For ZnF2 (rutile), the pressure that brings the density to 5.10 g/cm³ within 0.03 g/cm³ was sought through calculations with PBEsol in Quantum ESPRESSO. No settings other than 0, 4, 8 and 16 GPa can be used in the calculations.

A first run was made at 0 GPa and gave 4.94 g/cm³.

Because pressure raises the density, a value that is too low indicates on which side the next setting should lie. Accordingly, 8 GPa was tried, with a result of 5.25 g/cm³.

A linear estimate from the last two runs places the target near 4.1 GPa. The run was made at 4 GPa, the closest setting available, and gave 5.10 g/cm³.

As this falls within the tolerance, no further settings were examined.